At which biaxial strain in the (0001) plane does the mean nearest-neighbour distance of MgCO3 (R-3c) come to 1.458 Å, within 0.001 Å? Calculations with PBEsol in VASP 6.6.1 give the answer. Keep in mind that runs exist for -1, -0.5, 0, +0.5 and +1 % only.

The search begins with a run at 0 %. The result is 1.454 Å. At this point the result is too low. It is known that stretching a crystal usually moves its atoms apart. The search therefore continues with +0.5 %, and the value becomes 1.456 Å. A straight line through the two latest points meets the target at roughly +1.00 %, so the next run is at the nearest available setting, +1 %. It yields 1.458 Å. Since this is within the tolerance, the search is complete.